At which share of Cl replaced by I does Rb2HfCl6 (Fm-3m) reach a density of 4.3 g/cm³, within 0.1 g/cm³? We determine this by SevenNet-0 calculations with SevenNet. No settings other than 0, 33.3, 50, 83.3 and 100 % can be used for a run.

The starting point is 50 %, with a result of 3.9 g/cm³.

The result lies below the target. Since one run gives no direction, we probe at 0 % and get 3.3 g/cm³.

Drawing a straight line through the last two results, we expect the target near 83 %. The closest setting we can use is 83.3 %. It gives 4.3 g/cm³.

Since this value is within the tolerance, we stop here, after three runs.